A net spin moment per atom of 1.469 μB, within 0.050 μB, is the target of this search among 12 crystals of four elements. For each candidate, the net spin moment per atom is obtained from a separate LDA calculation in SIESTA. The crystal structures used here had been relaxed beforehand with PBEsol. Below, each candidate is listed with its density of states near the Fermi level from earlier calculations.

```json
[
  {"candidate": "K2AgRuF6 (Fm-3m)", "DOS within 0.2 eV of the Fermi level (states/eV per atom)": 0.8},
  {"candidate": "Li2HfVO4 (P4/mmm)", "DOS within 0.2 eV of the Fermi level (states/eV per atom)": 0.3},
  {"candidate": "MnFe2Ni2Pt3 (Cmmm)", "DOS within 0.2 eV of the Fermi level (states/eV per atom)": 1.0},
  {"candidate": "CaMnFeAs2 (I-4m2)", "DOS within 0.2 eV of the Fermi level (states/eV per atom)": 0.7},
  {"candidate": "K2MnAgF6 (Fm-3m)", "DOS within 0.2 eV of the Fermi level (states/eV per atom)": 0.2},
  {"candidate": "HfCrRuN3 (I4mm)", "DOS within 0.2 eV of the Fermi level (states/eV per atom)": 0.5},
  {"candidate": "HfTiCrN3 (I4mm)", "DOS within 0.2 eV of the Fermi level (states/eV per atom)": 0.4},
  {"candidate": "SrHfFe2O6 (R32)", "DOS within 0.2 eV of the Fermi level (states/eV per atom)": 0.4},
  {"candidate": "Mn2Ni4PdPt (Pmm2)", "DOS within 0.2 eV of the Fermi level (states/eV per atom)": 1.1},
  {"candidate": "MnFe3NiPd (Pm)", "DOS within 0.2 eV of the Fermi level (states/eV per atom)": 1.3},
  {"candidate": "ZnCrFeCo (F-43m)", "DOS within 0.2 eV of the Fermi level (states/eV per atom)": 1.5},
  {"candidate": "Ti3Mn3InP (Amm2)", "DOS within 0.2 eV of the Fermi level (states/eV per atom)": 0.8}
]
```

The choice of candidates is guided by earlier results for crystals of four elements, in which a higher density of states near the Fermi level mostly goes with a larger net spin moment per atom.

The calculation of SrHfFe2O6 is carried out first and gives 0.590 μB.

This result is below the target, so a crystal with a higher density of states near the Fermi level is taken next: MnFe2Ni2Pt3, whose density of states near the Fermi level is 1.0 states/eV per atom. It gives 1.399 μB.

From the last two results, a linear estimate points to a density of states near the Fermi level of roughly 1.1 states/eV per atom. Among those left, Mn2Ni4PdPt is closest with 1.1 states/eV per atom. It returns 1.096 μB.

The result for Mn2Ni4PdPt moved away from the target, contrary to the rule of thumb, which shows that the density of states near the Fermi level is not the only factor. The search is continued. A higher density of states near the Fermi level is sought in the next candidate because the last result lies below the target. This leads to MnFe3NiPd, with 1.3 states/eV per atom, which gives 1.470 μB.

The target is thereby met within the tolerance, and this crystal is taken as the one looked for.